For GaAs (zinc blende) I look for the thickness of a film with (110) faces at which the ionisation energy comes to 5.42 eV, within 0.02 eV, using HSEsol calculations in VASP. These values rest on structures that had already been relaxed, using PBEsol rather than the present method. Keep in mind that the only settings I am able to compute are 4, 8, 12.1 and 16.1 Å.

At 12.1 Å I obtain 5.38 eV.

The result lies below the target, and a second run is needed to find the direction. At 8 Å it comes out at 5.42 eV. That is within the tolerance, so I stop here.